On the biaxial strain in the (0001) plane required for a prescribed strain normal to the plane of NbMnSi (P-62m)

Using UPET 0.3.1 at the PET-OMat-S level, we search for the biaxial strain in the (0001) plane at which the strain normal to the plane of NbMnSi (P-62m) equals -2.67 % within 0.40 %. Calculations could be carried out only at -3, -1.5, +1.5 and +3 %.

The search starts at -1.5 % and returns 2.35 %.

The current value is too high. As a crystal that is stretched in a plane usually gets thinner across it, the appropriate next setting is +3 %, for which the calculation returned -2.84 %.

The result agrees with the target of -2.67 % within the tolerance, which concludes the search.

An interpolation between the calculated points places exactly -2.67 % at about +2.85 %.